Screening crystals of space group Pm-3 for a given degree of spin polarisation near the Fermi level

Question: which of 8 crystals of space group Pm-3 reaches a degree of spin polarisation near the Fermi level of 33.21 %, within 1.00 %? Candidates are taken one by one and calculated with PBE in VASP. The volume per atom of each candidate is known from earlier calculations:

```
candidate,volume per atom (Å³)
Ti6GaPb,17.51
Mn6AlSi,11.22
V6NiSi,12.89
V6AuSi,13.76
V6AlIn,14.65
CoIrMo6,15.11
Mn6AlIn,12.47
V6GaPb,14.85
```

Among crystals of space group Pm-3, a larger volume per atom has mostly gone with a lower degree of spin polarisation near the Fermi level in earlier results. The search uses this to pick candidates.

1. We start with Ti6GaPb. Its degree of spin polarisation near the Fermi level comes out as 8.70 %.
2. The result is too low. We move to a crystal with a smaller volume per atom, V6AuSi (13.76 Å³), which gives 1.24 %.
3. Contrary to the rule of thumb, V6AuSi lands further from the target. The volume per atom is clearly not all that counts. We continue. Since the value lies below the target, we take Mn6AlSi, whose volume per atom is smaller at 11.22 Å³. Its result is 33.30 %.

After three runs, Mn6AlSi meets the target of 33.21 % with 33.30 %.